At which pressure does the lattice parameter a of CS2 (rutile) reach 4.8753 Å, within 0.0200 Å? You answer this with r2SCAN+rVV10 calculations in the unnamed plane-wave code. For this task, you pick your runs from 0, 0.5, 1, 1.5 and 2 GPa and from nothing else.

Run one uses 0 GPa and returns 5.2289 Å. So far the result is too high. We know that pressure usually shortens the lattice parameters. This tells us which side to search, and the next run uses 1 GPa, which gives 4.9973 Å. A straight line through the two latest points meets the target at roughly 1.53 GPa. At 1.5 GPa, the nearest setting, the result is 4.9269 Å. A linear estimate from the last two runs points to about 1.87 GPa. You take the closest setting, 2 GPa, and get 4.8714 Å. This lies within the tolerance, so the search stops.